The task was to find which of 12 crystals that contain vanadium had a Young's modulus of 355.6 GPa, within 10.0 GPa. The Young's modulus was calculated with SevenNet-l3i5 in SevenNet for one candidate at a time. From earlier calculations, the volume per atom of every candidate was already known. These values are listed below.

```
candidate       structure  volume per atom (Å³)
VMoN2                Pmm2                   9.5
Zr4TaV3C4N4          P3m1                  11.4
TiTaV2C4             P2/c                   9.9
VGaGe                Fdd2                  14.7
V2ZnAl             P4/mmm                  14.1
TaV3B4                P-1                   9.7
Li3VTe3S              R3m                  29.9
TaNbVN3              P3m1                  10.1
VCoSi        half-Heusler                  13.5
NbVMo                I4mm                  15.7
V2W3C2N3               Pm                   9.9
HfTiV2Si8            Amm2                  14.3
```

Among crystals that contain vanadium, a larger volume per atom had mostly come with a lower Young's modulus in earlier results, so this trend was followed when picking candidates.

For the first candidate, VGaGe, the Young's modulus was 148.8 GPa. The value was too low. The next candidate therefore had a smaller volume per atom: VMoN2, with 9.5 Å³, which gave 353.1 GPa. The result was within the tolerance, so this crystal was the one looked for.